The biaxial strain in the (0001) plane at which Ga4Ni3Pt (R3) attains a volume per atom of 13.56 Å³, within 0.01 Å³, is sought through calculations with PBE in VASP 6.6.1. The computed data cover only the settings 0, +0.5, +1 and +1.5 %.

The search starts at 0 %, with 13.50 Å³.
The result is too low, and because stretching a crystal usually gives it more volume, the correction points toward +1 %. The run there gives 13.63 Å³.
A straight line through the last two runs reaches the target at about +0.46 %, and the nearest available setting, +0.5 %, gives 13.56 Å³.
As this lies within the tolerance, no further runs are needed. The search took three runs.